Mean nearest-neighbour distance of Gd2O3 (P-3m1) as a function of strain along [1-100] under uniaxial stress

Here the mean nearest-neighbour distance of Gd2O3 (P-3m1) should come out at 2.288 Å, within 0.003 Å. The unknown is the strain along [1-100] under uniaxial stress. We search for it with SevenNet-0 runs in SevenNet 0.13.0. We can only run the calculations at -4.5, -3, -1.5 and 0 %.

To begin, we take 0 %. This yields 2.326 Å.
The current value is too high. It is known that stretching a crystal usually moves its atoms apart. This points towards -1.5 %, which gives 2.309 Å.
A linear estimate from the last two points puts the target near -3.4 %. We run at -3 %, the closest setting on offer, and get 2.294 Å.
The value moved towards the target but did not reach it. So we carry on to -4.5 %. It gives 2.280 Å.
The search ends without a match. Results for the neighbouring settings -4.5 % and -3 % bracket 2.288 Å, but neither is close enough. We keep -3 %, which gives 2.294 Å. A straight line between them meets the target near -3.6 %.